## Which share of As replaced by P gives GaAs (zinc blende) the density we want

Here's the question. At what share of As replaced by P does the density of GaAs (zinc blende) reach 4.006 g/cm³, within 0.050 g/cm³? We answer it with MACE-MPA-0 calculations in MACE 0.3.16. We can't pick any setting we like. We can run at 0, 25, 50, 75 and 100 %, and only there.

Let's begin at 75 %. We get 4.305 g/cm³. The value is too high. To see which way it moves, we need a second run. At 50 % it's 4.587 g/cm³.

That step went the wrong way. So we go to the other side, to 100 %. That gives 4.004 g/cm³. Close enough to 4.006 g/cm³. We can stop. Interpolating between runs, exactly 4.006 g/cm³ would come at roughly 99.8 %.